Which of 13 crystals that contain magnesium has a maximum zone-centre phonon frequency without LO shift of 707 cm⁻¹, within 10 cm⁻¹? The maximum zone-centre phonon frequency without LO shift is calculated for one candidate at a time. The calculations use PET-OMat-S in UPET 0.3.1. The bulk modulus of every candidate is known from earlier calculations. Here they are.

```
candidate           bulk modulus (GPa)
Mg3Zn3Cd2S8 (Cmm2)               58.86
MgMnO2 (P3m1)                   106.83
Mg6SnAs (Amm2)                   37.32
MgFeSe2 (Cm)                     48.83
LiMgSb (P6_3mc)                  29.94
Mg2SiGeO6 (R3)                  174.94
MgCdCu2O4 (R3m)                 111.66
Mg8Te3Se4S (P3m1)                40.03
Mg5Hg2TeS6 (R3m)                 49.13
CeMgBiSb (P4/nmm)                47.75
MgHg5Te3Se3 (P3m1)               36.32
BaSrMg4 (P6_3mc)                 22.66
MgCoO2 (R-3m)                   144.84
```

For crystals that contain magnesium, earlier results link two properties. When the bulk modulus is higher, the maximum zone-centre phonon frequency without LO shift is mostly higher. The search follows this trend.

First comes Mg5Hg2TeS6. Its result is 363 cm⁻¹.

This lies below the target. A higher bulk modulus should help. MgCoO2 is taken next, with a bulk modulus of 144.84 GPa. The result is 542 cm⁻¹.

That is too low. So the next crystal should have a higher bulk modulus. The choice is Mg2SiGeO6, with a bulk modulus of 174.94 GPa. It gives 713 cm⁻¹.

The value lies within the tolerance. The crystal we wanted has been found.